Finding a crystal with a given maximum gap near the Fermi level among chlorine-doped crystals

The candidates are 8 chlorine-doped crystals. The goal is a maximum gap near the Fermi level of 4.4 eV, within 0.1 eV. We calculate the maximum gap near the Fermi level of one candidate after another, with r2SCAN+D4 in the unnamed plane-wave code. We already have the distance to the site's neighbours of each candidate from earlier calculations. They are listed below.

| candidate | crystal structure | defect | mean distance to neighbours (Å) |
|---|---|---|---|
| P2S7 | P-1 | Cl-doped, cell of 36 atoms | 2.600 |
| Ga2TeSe | R3m | Cl-doped, −0.5% biaxial strain in the (0001) plane, cell of 28 atoms | 2.611 |
| GaS | R-3m | Cl-doped, +2.4% biaxial strain in the (0001) plane, cell of 64 atoms | 2.550 |
| MgSe | zinc blende | Cl-doped, cell of 54 atoms | 2.675 |
| SiN2 | Pa-3 | Cl-doped, cell of 48 atoms | 2.089 |
| BN | wurtzite | Cl-doped, cell of 72 atoms | 1.846 |
| Zn5CdTe3Se3 | P3m1 | Cl-doped, cell of 36 atoms | 2.659 |
| GaN | zinc blende | Cl-doped, cell of 32 atoms | 2.456 |

Earlier results for chlorine-doped crystals show that a larger distance to the site's neighbours mostly goes with a smaller maximum gap near the Fermi level. We use this to choose.

We begin with Cl-doped MgSe and get 3.2 eV.

That is too low. So a crystal with a smaller distance to the site's neighbours is next: Cl-doped GaN, with 2.456 Å. It gives 1.7 eV.

The result for Cl-doped GaN moved away from the target. This goes against the rule of thumb. So the distance to the site's neighbours is not all that counts. The search goes on. Since the result falls short of the target, the next candidate should have a smaller distance to the site's neighbours. This is Cl-doped BN (1.846 Å), which gives 4.4 eV.

So this is the crystal we wanted. It meets 4.4 eV.